Objective: find the biaxial strain in the (010) plane at which the minimum direct gap of FeRuS4 (P2/m) reaches 0.936 eV, within 0.008 eV. Method: LDA calculations in FLEUR. Before these calculations, all structures had been relaxed with PBEsol. Runs are available only at the following settings: 0, +0.5, +1 and +1.5 %.

Run 1 at 0 %: 1.010 eV. The extreme setting used first gave a value above the target, so the search continues on one side only, with +1 %. The result is 0.920 eV.

Between 0 % and +1 % the result crosses the target. The run at +0.5 % gives 0.958 eV. The results for the adjacent settings +0.5 % and +1 % enclose 0.936 eV, yet each lies outside the tolerance. The closest result belongs to +1 % and amounts to 0.920 eV. Joining the two results by a straight line gives an estimate of about +0.79 % for the target.